# Finding the biaxial strain in the (110) plane that gives CuBiSeO (P4/nmm) the wanted volume per atom

We're searching for the biaxial strain in the (110) plane that gives CuBiSeO (P4/nmm) a volume per atom of 17.746 Å³, plus or minus 0.030 Å³, by running PET-OMat-S in UPET at several settings. We can only run the calculation at a fixed set of settings, namely -3, -2, -1 and 0 %.

Starting at -3 %, the result is 17.122 Å³. The current value is too low. It is known that stretching a crystal usually gives it more volume. Following that, the next setting is -2 %, with a result of 17.319 Å³. If we draw a straight line through the last two runs, it reaches the target at about +0.2 %. The nearest setting we can use is 0 %, and that gives 17.732 Å³. That meets the target of 17.746 Å³ within the tolerance. The search took three runs in total.